We wanted to find the strain along [110] under uniaxial stress at which AlRu (CsCl type) had a transverse strain of 0.227 %, give or take 0.040 %. For that we ran PBEsol in Quantum ESPRESSO 7.5. Only the settings -1.6, -0.8, +0.8 and +1.6 % are admissible for the calculations.

We started at -1.6 % and got 0.438 %. At this point the value was too high. We knew that a crystal that is stretched in one direction usually shrinks across it, so we moved to -0.8 %, which gave 0.218 %. That was within the tolerance, so we stopped there. By interpolation between the runs, the setting for exactly 0.227 % was about -0.833 %.